This memo records a search for the pressure at which LaY (WC type) has a lattice parameter a of 3.4942 Å, within 0.0100 Å, using LDA in GPAW 26.7.0. Runs are available only at the following settings: 0, 2, 4 and 8 GPa.

A first calculation at 0 GPa returns 3.5559 Å.

Status: too high. Because pressure usually shortens the lattice parameters, the search moves to 2 GPa, which yields 3.4931 Å. This satisfies the tolerance, so no further runs are needed. Total: two runs.